# Searching crystals of space group P3m1 for a chosen density

Which of 15 crystals of space group P3m1 has a density of 4.90 g/cm³, within 0.10 g/cm³? We calculate the density one candidate at a time with PBE+D3(BJ) in GPAW.

We start from the known mean atomic mass of all candidates:

```
candidate    mean atomic mass (u)
NaSbI2Cl2                   78.24
AlCuBi2Se5                 100.37
NbMoSeS3                    60.67
Ti2VTe3Se3                  85.15
TiNbMo2S8                   49.10
HfPtTeSe3                  123.01
Be2BiI                      88.48
K4Ga4Se7S                   63.76
VReSe2S2                    76.54
CdHgAsCl                   105.84
Zr2Hf2Se5S3                 85.87
HfAsI                      126.77
HgPbI4                     152.56
HfNbPtSe6                  104.48
Ta2SeS3                     89.51
```

Among crystals of space group P3m1, a higher mean atomic mass mostly goes with a higher density, according to earlier results. This guides our choice of candidates.

The search begins with VReSe2S2 and obtains 7.29 g/cm³. The result exceeds the target. Next comes TiNbMo2S8, whose mean atomic mass is lower at 49.10 u, and it yields 4.57 g/cm³. A linear estimate from the last two results suggests a mean atomic mass of roughly 52.43 u. The closest remaining candidate is NbMoSeS3 (60.67 u), which yields 5.46 g/cm³. We now compare the remaining candidates with the range that the search rule and the results define: a mean atomic mass between 49.10 u and 60.67 u. None of them lies inside it, and the search closes here. The nearest value so far is 4.57 g/cm³, for TiNbMo2S8.